Screening crystals that contain lead for a target density of states near the Fermi level

The aim is to find, among 14 crystals that contain lead, one with a density of states near the Fermi level of 0.15 states/eV per atom within 0.01 states/eV per atom. Candidates are calculated one by one using SCAN in GPAW 26.7.0. The geometries used here were obtained from an earlier relaxation with r2SCAN.

The mean atomic mass of each candidate is already known and is listed below.

```
candidate              mean atomic mass (u)
ZnPbSeS (P4/mmm)                       95.9
CdPbSeS (P4/mmm)                      107.7
Rh3Pb2Se2 (R-3m)                      125.9
SiPb3 (R3m)                           162.4
ZnPbS2 (P4mm)                          84.2
Ge3Pb (P-4m2)                         106.3
HgPbSeS (P4/mmm)                      129.7
Ge4SnPb (P3m1)                        102.7
Ge2Pb5C3 (P3m1)                       121.7
ZrPbPI (R3m)                          114.1
ZnPbSe2 (P4mm)                        107.6
Si2Ge2PbC (Imm2)                       70.1
Y3PbC (Pm-3m)                          97.2
PtSiPb (half-Heusler)                 143.5
```

Earlier results for crystals that contain lead show that those with a higher mean atomic mass mostly have a higher density of states near the Fermi level, and this guides the choice of the next candidate.

The first candidate is ZrPbPI, with a calculated density of states near the Fermi level of 0.62 states/eV per atom. Too high. The next choice is Si2Ge2PbC, whose mean atomic mass of 70.1 u is lower, and it yields 0.02 states/eV per atom. A straight line through the last two results puts the target at a mean atomic mass of about 79.6 u. Of the remaining candidates, ZnPbS2 comes closest (84.2 u), and it gives 0.09 states/eV per atom. Drawing a straight line through the two most recent results points to a mean atomic mass near 96.3 u. We therefore try ZnPbSeS (95.9 u) and obtain 0.19 states/eV per atom. The search ends here without a match. On the basis of the results so far and the rule guiding the search, the wanted crystal should have a mean atomic mass between 84.2 u and 95.9 u, but none of the candidates not yet calculated falls in that range. The closest result was that of ZnPbSeS, at 0.19 states/eV per atom.